**Screening crystals of four elements by effective hole mass**

The aim is to find, among 14 crystals of four elements, one with an effective hole mass of 0.19 mₑ, within 0.03 mₑ. Candidates are calculated one by one with LDA in CP2K. The table lists the minimum direct gap for each candidate, taken from earlier calculations.

```json
[
  {"candidate": "GaBSbP", "structure": "P3m1", "minimum direct gap (eV)": 0.92},
  {"candidate": "Mg3Pb5Te6Se2", "structure": "Cm", "minimum direct gap (eV)": 0.68},
  {"candidate": "AlBSbP", "structure": "P3m1", "minimum direct gap (eV)": 1.33},
  {"candidate": "Mg2TiSiO6", "structure": "R3", "minimum direct gap (eV)": 3.56},
  {"candidate": "Zn3Cd3SeS5", "structure": "Cm", "minimum direct gap (eV)": 1.12},
  {"candidate": "Al2GaIn2As5", "structure": "Imm2", "minimum direct gap (eV)": 0.55},
  {"candidate": "Mg3Zn5Te6Se2", "structure": "R3m", "minimum direct gap (eV)": 0.78},
  {"candidate": "Sc2Sb2Te3S3", "structure": "Cm", "minimum direct gap (eV)": 0.86},
  {"candidate": "Ga4TeSeS2", "structure": "Pm", "minimum direct gap (eV)": 1.53},
  {"candidate": "ScAl2GaN4", "structure": "P3m1", "minimum direct gap (eV)": 3.02},
  {"candidate": "CaZn6CdS8", "structure": "P-42m", "minimum direct gap (eV)": 1.85},
  {"candidate": "YSc2In2N5", "structure": "R3m", "minimum direct gap (eV)": 1.63},
  {"candidate": "GaIn2BN4", "structure": "Pm", "minimum direct gap (eV)": 0.81},
  {"candidate": "La2ZrZnO6", "structure": "R-3", "minimum direct gap (eV)": 3.88}
]
```

Among crystals of four elements, earlier results link a larger minimum direct gap to a larger effective hole mass in most cases. The search uses this.

The search starts with Ga4TeSeS2, which gives 0.51 mₑ. A smaller minimum direct gap should lower the result, so Mg3Pb5Te6Se2 (0.68 eV) follows and gives 0.51 mₑ. This is too high, so the next candidate has a smaller minimum direct gap: Al2GaIn2As5, at 0.55 eV. It gives 0.10 mₑ. After three runs, the search stops without a result. The results and the search rule place the wanted minimum direct gap between 0.55 eV and 0.68 eV. None of the untried candidates lies in this interval. The nearest value came from Al2GaIn2As5: 0.10 mₑ.